Screening crystals that contain zirconium for a target formation energy

Among 12 crystals that contain zirconium, one with a formation energy of -1.866 eV/atom, within 0.100 eV/atom, is sought. Calculations with MACE-MPA-0 in MACE are run one candidate at a time.

The table below shows the volume per atom for each candidate. The values come from earlier calculations.

```
candidate              volume per atom (Å³)
Zr2SeC (P6_3/mmc)                    16.637
Zr2SiN3 (P-3m1)                      10.925
ZrCu (R-3m)                          18.385
ZrHfSiGeO8 (I-4)                     10.415
Mg2ZrTiO6 (Fm-3m)                    12.687
BaZr3Pb2O9 (Amm2)                    15.309
Li4Zr2SiGeO10 (P-4m2)                11.604
Zr3HfO8 (Pmm2)                       11.652
CaZrSO2 (P4/mmm)                     17.711
ZrSO (half-Heusler)                  16.056
ZrTaGe2 (P4/mmm)                     18.904
BaZrSi2 (Amm2)                       26.209
```

We choose candidates using a trend in earlier results for crystals that contain zirconium. In these, the formation energy is mostly higher when the volume per atom is larger. ZrHfSiGeO8 is the first candidate. It gives -2.983 eV/atom. The value falls short of the target. ZrSO, whose volume per atom is larger at 16.056 Å³, is calculated next. It gives -1.845 eV/atom. This is the crystal we were looking for. No more candidates are needed.